The task is to find the biaxial strain in the (001) plane giving Co3NiSi8 (C2/m) a density of 5.095 g/cm³, to within 0.005 g/cm³. Runs are done with PBEsol in VASP 6.6.1. Only the settings -1, -0.5, 0, +0.5 and +1 % are available for runs.

Run 1 at 0 % gives 5.068 g/cm³. It is known that stretching a crystal usually lowers its density. With the value too low, the next setting is -1 %, and it gives 5.116 g/cm³. A linear estimate from the last two runs puts the target near -0.56 %. We run at -0.5 %, the closest available setting, and get 5.092 g/cm³. That lies within tolerance of the target of 5.095 g/cm³. The search ends after three runs.